Reaching a chosen mean nearest-neighbour distance in Co9S8 (Fm-3m) by adjusting strain along [001] under uniaxial stress

We want to find the strain along [001] under uniaxial stress at which Co9S8 (Fm-3m) attains a mean nearest-neighbour distance of 2.138 Å, to within 0.001 Å. This is done with a series of calculations using PET-OMat-S in UPET 0.3.1. Runs can be made at -3, -2, -1 and 0 %, but not at values in between or beyond these.

A first calculation at 0 % returns 2.151 Å.
The result up to this point is too high. It is known that stretching a crystal usually moves its atoms apart, so the setting has to be shifted accordingly, and with −1 % the calculation gives 2.146 Å.
The linear estimate based on the two most recent runs is about −2.6 %. Since −3 % is the nearest setting available, we calculate there and find 2.138 Å.
Since this is within the tolerance, no further runs are needed, and the search ends after three runs.